# Biaxial strain in the (001) plane as a control on the minimum direct gap of SnO2 (rutile)

We ask at which biaxial strain in the (001) plane the minimum direct gap of SnO2 (rutile) reaches 1.607 eV, within 0.020 eV, and answer this with calculations using r2SCAN in the unnamed code. We restrict the runs to -1.6, -0.8, 0, +0.8 and +1.6 %, and no intermediate settings are computed.

A first run at 0 % returns 1.768 eV. This is too high, and a single run does not show which way to go, so a second run follows at -0.8 %. It gives 1.851 eV. The linear estimate from the last two runs points to about +1.55 %. We run the nearest available setting, +1.6 %, and obtain 1.613 eV. This meets the target of 1.607 eV within the tolerance, so no further runs are needed.